Selecting one of the crystals of the CsCl type by its elastic constant C12

The task: find, among 11 crystals of the CsCl type, one with an elastic constant C12 of 35.5 GPa, to within 4.0 GPa. Each candidate is calculated separately with MACE-MPA-0 in MACE. Earlier calculations give the mean nearest-neighbour distance of each candidate:

```
candidate  mean nearest-neighbour distance (Å)
TiAu                                    2.8320
LiHg                                    2.8849
TiAg                                    2.8477
TiPd                                    2.7589
InSb                                    3.2856
CuPd                                    2.6180
YMg                                     3.2969
MgRh                                    2.7144
ZrRu                                    2.8384
GaIr                                    2.6429
TiCu                                    2.6666
```

Earlier results for crystals of the CsCl type show that a larger mean nearest-neighbour distance mostly goes with a lower elastic constant C12. This guides the choice.

We calculate TiPd first. It gives 137.7 GPa.

Too high. We move to a larger mean nearest-neighbour distance and pick InSb, whose mean nearest-neighbour distance is 3.2856 Å. This gives 47.6 GPa.

Since the result is too high, we choose a crystal with a larger mean nearest-neighbour distance. This is YMg, at 3.2969 Å. Its result is 33.3 GPa.

That matches the target. The search stops here.